**Screening crystals of space group P2_1/m for formation energy**

Among 14 crystals of space group P2_1/m, one with a formation energy of -0.239 eV/atom within 0.050 eV/atom is sought. Candidates are calculated one after another using PBE in VASP 6.6.1.

Each candidate's mean nearest-neighbour distance has been determined in earlier calculations. The values are as follows.

| candidate | mean nearest-neighbour distance (Å) |
|---|---|
| In6Se7 | 2.755 |
| ZrHfNbN3 | 2.219 |
| ZrTiO4 | 1.980 |
| LaAsS3 | 2.398 |
| LaAsSe3 | 2.547 |
| Fe2SeS | 2.328 |
| Ti2NiRuSi2 | 2.441 |
| GeSn2Te2Se | 2.933 |
| CdSn2Te2Se | 3.036 |
| Pt2SiGe | 2.459 |
| ZrHfNiP | 2.494 |
| AlAu | 2.619 |
| Ni3PdGe4 | 2.395 |
| ZrHfRuN3 | 2.176 |

In earlier work on crystals of space group P2_1/m, crystals with a larger mean nearest-neighbour distance were mostly found to have a higher formation energy. The search uses this tendency to select candidates.

The search begins with AlAu, whose formation energy comes out as -0.409 eV/atom. Since the result is too low, In6Se7 is chosen next for its larger mean nearest-neighbour distance (2.755 Å). Its calculation yields -0.482 eV/atom. Against the expected trend, In6Se7 gives a result further from the target. The mean nearest-neighbour distance is evidently not the only factor, and the search goes on. As the result falls short of the target, the next candidate has a larger mean nearest-neighbour distance. This is GeSn2Te2Se, at 2.933 Å, which gives -0.248 eV/atom. This crystal is therefore the one sought, and the search ends.